## Search over strain along [0001] under uniaxial stress for a chosen band gap of Sc2AlN3 (P-3m1)

Calculations with PBEsol in ABINIT 10.8.3 were used to find at which strain along [0001] under uniaxial stress the band gap of Sc2AlN3 (P-3m1) came to 0.288 eV, within 0.008 eV. The crystal structures had been relaxed beforehand with PBE. The runs were restricted to the following settings: -1.2, 0, +1.2 and +2.4 %.

A first calculation at 0 % yielded 0.343 eV. The result was too high, and by itself it could not show the direction to take. A run at +2.4 % followed and gave 0.452 eV. The straight line through the two most recent results crossed the target near -1.2 %. At -1.2 %, the nearest available setting, the result was 0.285 eV. With this value inside the tolerance, the search was complete after three runs.